At what strain along [100] under uniaxial stress does the mean nearest-neighbour distance of In3Sb2P (Imm2) come to 2.679 Å, within 0.001 Å? Calculations with MACE-MPA-0 in MACE 0.3.16 provide the answer. Only a fixed set of settings could be run, namely -1.5, -0.75, 0, +0.75 and +1.5 %.

I began at 0 %, which gave 2.676 Å.

It is known that stretching a crystal usually moves its atoms apart. Because the current value was too low, this pointed to +1.5 % as the next setting, and the run there gave 2.682 Å.

From a straight line through the previous two runs, I estimated about +0.75 %. The nearest setting available was +0.75 %, where the value came out as 2.679 Å.

With this value inside the tolerance, I ended the search, having made three runs.